The question addressed here is what biaxial strain in the (0001) plane gives Ge3N4 (P6_3/m) a band gap of 1.75 eV, to within 0.05 eV. Each step is a calculation with PBEsol, carried out in the unnamed plane-wave code. The available settings are limited to 0, +1, +2 and +3 %.

Starting at +3 %, the value obtained is 1.35 eV. An undershoot at the very first run, which used the outermost setting, leaves a single direction open. Moving one step in that direction, to +2 %, gives 1.62 eV. The direction was correct but the step too short. A run at 0 % returns 2.09 eV. A straight line through the last two runs reaches the target at about +1.4 %. The nearest available setting is +1 %, which gives 1.86 eV. The settings +1 % and +2 % are adjacent, and their results bracket 1.75 eV. Neither is close enough, so no setting is accepted. The nearest result is 1.86 eV, from +1 %, and a straight line between the two points crosses the target at about +1.5 %.

The following table sets out each of these runs in turn, from first to last.

```
strain (%)	band gap (eV)
3	1.35
2	1.62
0	2.09
1	1.86
```